Which of 10 crystals that contain bismuth has a band gap of 3.519 eV, within 0.200 eV? We calculate the band gap with DD-RSH-CAM in VASP, one candidate at a time. Before these calculations, the crystal structures were relaxed with r2SCAN.

The table below lists the mean atomic mass of each candidate, which is already known:

```
candidate,mean atomic mass (u)
AlBiO3 (R3c),56.79
Li2TaBiO6 (R3),49.98
LiBiTe2 (R-3m),117.78
Cd2BiSbO6 (R3),65.16
Ba2SrCaLi4Bi4 (C2/m),105.50
CdBiO3 (R3),73.88
Ba2Na4SrCaBi4 (C2/m),110.85
BiO2 (C2/c),80.33
LaAl2BiO6 (P4/mmm),49.78
CsBiTe2 (R-3m),149.27
```

The choice follows a trend from earlier results for crystals that contain bismuth: those with a higher mean atomic mass mostly have a smaller band gap.

We begin with CsBiTe2 and obtain 1.556 eV.

A lower mean atomic mass should raise the value, so we try Ba2Na4SrCaBi4 (110.85 u) and find 0.459 eV.

Against the rule of thumb, Ba2Na4SrCaBi4 takes us further from the target. The mean atomic mass does not decide the outcome alone. A lower mean atomic mass should raise the value, so we try LaAl2BiO6 (49.78 u) and find 4.937 eV.

The last two points, on a straight line, place the target near a mean atomic mass of 69.12 u. We choose Cd2BiSbO6, whose mean atomic mass of 65.16 u comes closest, and obtain 3.643 eV.

With this result, the search has found the crystal it needs.